Locating the biaxial strain in the (0001) plane at which Li2TaNbO6 (R3) reaches a set mean nearest-neighbour distance

For Li2TaNbO6 (R3), which biaxial strain in the (0001) plane brings the mean nearest-neighbour distance to 1.945 Å, within 0.001 Å? Each trial is a PBEsol calculation in VASP. The available settings are 0, +0.8, +1.6 and +2.4 %. There are no runs at any other setting.

The first calculation, at 0 %, yields 1.932 Å.

The value so far is too low. Since stretching a crystal usually moves its atoms apart, the next setting to try is +0.8 %, on the side that this points to. It gives 1.938 Å.

A straight line through the last two runs reaches the target at about +1.73 %. The nearest available setting is +1.6 %, which gives 1.945 Å.

Inside the tolerance. The search finishes after three runs.